# Screening of point defects in crystals that contain selenium for a given substitution energy

Among 10 point defects in crystals that contain selenium, one with a substitution energy of 3.0 eV (tolerance 0.1 eV) is sought. Candidates are calculated one by one using r2SCAN in the unnamed plane-wave code.

Starting point: change in volume per atom per candidate, from earlier calculations.

| candidate | crystal structure | defect | change in volume (%) |
|---|---|---|---|
| Al3CuP2Se2 | P-4m2 | Sn-doped, cell of 32 atoms | 2.457 |
| PbSe2 | I4/mcm | S-doped, cell of 24 atoms | -0.790 |
| Cd4SeS3 | Pmm2 | Mn-doped, cell of 32 atoms | -0.969 |
| HgSe | zinc blende | Bi-doped, cell of 32 atoms | 1.568 |
| Zn5Be2Se3S4 | R3m | I-doped, cell of 42 atoms | 1.343 |
| In5AgSe4S4 | P-42m | As-doped, cell of 28 atoms | -0.626 |
| La4Se3S | Pm-3m | I-doped, cell of 32 atoms | 1.831 |
| Cu2ZnSnSe4 | I-4 | Zr-doped, cell of 40 atoms | -0.012 |
| ZnCdSeS | R3m | Ga-doped, cell of 32 atoms | 1.282 |
| ZnInAsSe | R3m | Cd-doped, cell of 28 atoms | 1.434 |

Earlier results for point defects in crystals that contain selenium show that those with a larger change in volume per atom mostly have a higher substitution energy. This guides the choice of candidates. First candidate: Mn-doped Cd4SeS3. Calculated substitution energy: -0.6 eV. Since the result is below target, Bi-doped HgSe is chosen for its larger change in volume per atom of 1.568 %. It gives 1.6 eV. Too low. Moving to a larger change in volume per atom, Sn-doped Al3CuP2Se2 (2.457 %) is calculated and yields 3.0 eV. That matches the target of 3.0 eV, so this crystal is the one sought. The search is complete after three runs.